Using PBE in SIESTA 5.4.2, we searched among 9 crystals that contain lithium for one whose density is 4.862 g/cm³, allowing a deviation of 0.300 g/cm³, and calculated the candidates one by one.

Below, each candidate appears with its mean atomic mass, which was available from the outset.

| candidate | mean atomic mass (u) |
|---|---|
| Li3PO4 (Pmn2_1) | 14.5 |
| LiRuF6 (R-3) | 27.7 |
| LiPN2 (I-42d) | 16.5 |
| Li5Sb (R32) | 26.1 |
| LiFePt2 (P4/mmm) | 113.2 |
| Li2LaGa (Heusler) | 55.6 |
| LiFeF4 (Cmmm) | 23.1 |
| LiCrRu2 (Heusler) | 65.3 |
| Li3La3Si4 (Amm2) | 55.0 |

Since earlier work on crystals that contain lithium found that a higher mean atomic mass usually accompanies a higher density, the candidates were chosen with this in mind.

1. For Li5Sb, the first candidate, the density turned out to be 2.344 g/cm³.
2. With the value below the target, we moved to Li2LaGa, whose mean atomic mass of 55.6 u is higher, and found 4.467 g/cm³.
3. A linear estimate from the latest two points places the target at a mean atomic mass of about 61.1 u, and LiCrRu2, whose mean atomic mass of 65.3 u is closest among those left, gave 8.755 g/cm³.

After three runs, the search closes without finding the crystal it was looking for. The rule behind the search, applied to the results so far, calls for a mean atomic mass between 55.6 u and 65.3 u, but no candidate that remains untried lies within those bounds. Of the crystals computed, Li2LaGa came closest, with 4.467 g/cm³.